In this example we ask at which pressure the minimum optical phonon frequency of TiAl3 (I4/mmm) reaches 218.03 cm⁻¹, within 1.00 cm⁻¹. We answer the question with calculations using PBE in CP2K. The available settings are limited to 0, 3, 6 and 9 GPa, and the answer must be sought among these.

We begin at 0 GPa and obtain 193.35 cm⁻¹. With the first run at an end of the range and its result too low, the remaining candidates lie on one side. 3 GPa is run next and gives 202.45 cm⁻¹. A straight line through the last two results reaches the target at about 8.1 GPa. The nearest available setting is 9 GPa, which gives 218.48 cm⁻¹. This is within the tolerance of the target, so the search ends here after three runs.